# Tuning the minimum direct gap of KNbO3 (cubic perovskite) through the strain along [111] under uniaxial stress

The aim of this part of the work was to locate the strain along [111] under uniaxial stress for which the minimum direct gap of KNbO3 (cubic perovskite) equals 2.118 eV within a tolerance of 0.005 eV. The calculations were carried out with PBE in FLEUR. Since runs are possible only at -2.4, -1.6, -0.8 and 0 %, the answer is restricted to these values.

The search started from 0 %, which gives a value of 2.189 eV. With the first run at the edge of the range giving too high a value, the search could continue in one direction only, and the run at -0.8 % then gave 2.155 eV. From a linear estimate through the previous two runs, the target should lie at about -1.67 %. The closest setting that can be used is -1.6 %, and it gives 2.119 eV. This is close enough to the target of 2.118 eV to fall within the tolerance, which ended the search.